We look for a crystal among 10 crystals of space group Cm whose maximum atomic spin moment is 3.703 μB, to within 0.090 μB. Candidates are calculated one by one with PBE in GPAW. Earlier calculations give the density of states near the Fermi level for every candidate, as shown in the following table.

| candidate | DOS within 0.2 eV of the Fermi level (states/eV per atom) |
|---|---|
| Co5NiPd | 1.11 |
| Ga2Co3Sn2 | 0.89 |
| ZnFePBr | 0.61 |
| Fe3NiC4 | 0.58 |
| Co2RhRu | 1.29 |
| MnFeAs2O6 | 0.31 |
| NbVWO6 | 0.49 |
| Co3NiCu2 | 0.99 |
| Cd2FeAgTe4 | 0.56 |
| MnFeSb2O6 | 0.35 |

In earlier results for crystals of space group Cm, the maximum atomic spin moment was mostly smaller when the density of states near the Fermi level was higher. The next candidate is chosen with this in mind.

The search begins with ZnFePBr, and the result is 2.625 μB.

Since the value falls short of the target, MnFeAs2O6 was taken next because of its lower density of states near the Fermi level of 0.31 states/eV per atom. The result is 3.791 μB.

This is the crystal we were looking for, and the search ends here.